Finding the share of Al replaced by Sc at which Al3GaB2N6 (Cm) reached a chosen maximum zone-centre vibration frequency

The aim of this part was to find the share of Al replaced by Sc at which the maximum zone-centre vibration frequency of Al3GaB2N6 (Cm) reached 1277 cm⁻¹, within 4 cm⁻¹. To answer this, calculations were run with PET-OMAD-S in UPET. We were able to run the calculations at 0, 33.3, 66.7 and 100 % and at no other settings.

At 100 %, the first calculation gave 1254 cm⁻¹. With the first result too low at the outermost setting, only one direction was left to search. I then ran 33.3 %, and it gave 1324 cm⁻¹. The last two runs, joined by a straight line, pointed to about 78 %. Since the nearest available setting was 66.7 %, the run was made there. It gave 1279 cm⁻¹. This was within the tolerance of the target, so the search ended.

Every calculation mentioned so far is shown in the table below, listed in the order in which it was run.

```
share replaced (%),max. vibration at Γ (cm⁻¹)
100,1254
33.3,1324
66.7,1279
```